### Step by step: reaching a chosen density in VO2 (P4_2/mnm) by changing the pressure

Here we search for the pressure that gives VO2 (P4_2/mnm) a density of 5.01 g/cm³, with a tolerance of 0.01 g/cm³, by running LDA calculations in VASP 6.6.1. Runs are available at 0, 2.5, 5 and 10 GPa and at no other settings.

To begin, we try 0 GPa. The result is 4.92 g/cm³.

A value that is too low can be corrected with some basic physics: pressure raises the density. So we move to 5 GPa. This gives 5.01 g/cm³.

This result is close enough to the target, so the search stops after two runs.